Search among 10 crystals that contain magnesium for an elastic constant C33 of 195.7 GPa, tolerance 7.0 GPa. Method: MACE-MPA-0 in MACE 0.3.16, one candidate per run. Earlier calculations give the formation energy of each candidate:

```
candidate,structure,formation energy (eV/atom)
MgHfO3,R-3,-3.33
MgBe4Au3,R3,-0.10
MgCd4O5,R3m,-1.43
Mg6CdTe5Se2,R3m,-0.92
Mg2BiBr,R-3m,-0.58
Mg5PbSe6,P3m1,-1.11
Mg2Zn2SeS3,P3m1,-1.09
Mg5Se2S3,R3m,-1.34
KMg9Co2,P6/mmm,0.11
Mg4SiSnO8,P3m1,-2.55
```

For crystals that contain magnesium, earlier results show a trend: those with a higher formation energy mostly have a lower elastic constant C33. The search uses this.

1. The first run is on Mg5PbSe6. It gives 67.5 GPa.
2. Too low, so we look for a lower formation energy. Mg4SiSnO8 has −2.55 eV/atom. It gives 272.2 GPa.
3. Too high. Next is a crystal with a higher formation energy: MgCd4O5, at −1.43 eV/atom. It gives 165.7 GPa.

Summary after three runs: the wanted crystal should have a formation energy from −2.55 eV/atom to −1.43 eV/atom. This estimate comes from the results and the search rule. No remaining candidate fits the interval. The best result was 165.7 GPa, for MgCd4O5.